The density of ZrHf3S8 (C2/m) depends on the strain along [001] under uniaxial stress. Which strain along [001] under uniaxial stress gives 5.608 g/cm³, within 0.004 g/cm³? PET-OMat-S+D3(BJ) calculations in UPET are used to find out. Runs are available only at -0.8, 0, +0.8 and +1.6 %.

First run: 0 %, giving 5.664 g/cm³. Current value: too high. It is known that stretching a crystal usually lowers its density. That points to +1.6 %, which gives 5.610 g/cm³. This is within the tolerance. The search ends.